Screening of crystals that contain gallium for a chosen band gap

The question is which of 11 crystals that contain gallium has a band gap of 1.77 eV, within 0.07 eV. The band gap is calculated with TPSS in VASP, one candidate at a time.

Known values of the volume per atom from earlier calculations are listed for all candidates.

```
candidate          volume per atom (Å³)
Ga3InP4 (P3m1)                     22.0
MnGaPt2 (Heusler)                  14.7
GaInN2 (Pmc2_1)                    13.7
GaIn3SbAs3 (Pmm2)                  29.3
Sc2AlGaN4 (R3m)                    10.3
ScAlGa2O6 (R3)                     10.0
Sc5GaAs6 (P4/mmm)                  20.6
GaInP2 (R3m)                       23.4
Ga2InN3 (P3m1)                     13.0
Al3Ga2InN6 (Pm)                    11.7
BaGaCuP2 (I-4m2)                   20.5
```

Among crystals that contain gallium, a larger volume per atom mostly goes with a smaller band gap. Earlier results show this. The search uses it as a guide.

The first candidate is Ga2InN3. Its band gap comes out as 0.26 eV.

Since the value is too low, ScAlGa2O6 follows. Its volume per atom of 10.0 Å³ is smaller. The calculation gives 3.94 eV.

A linear estimate from the last two results gives a volume per atom of about 11.8 Å³. The closest remaining candidate is Al3Ga2InN6, with 11.7 Å³. Its result is 1.79 eV.

The tolerance is met. This crystal is the result of the search.